The task was to find the strain along [0001] under uniaxial stress at which the volume per atom of ZrHfPb2O6 (R3m) reached 14.90 Å³, within 0.01 Å³. This was determined with PBE calculations in VASP. Only the settings -0.8, 0, +0.8 and +1.6 % were available for runs.

The first run, at 0 %, gave 14.83 Å³. Because stretching a crystal usually gives it more volume, and because the value so far was too low, the search continued with +0.8 %. This run gave 14.89 Å³. That value lay within the tolerance, and the search was closed.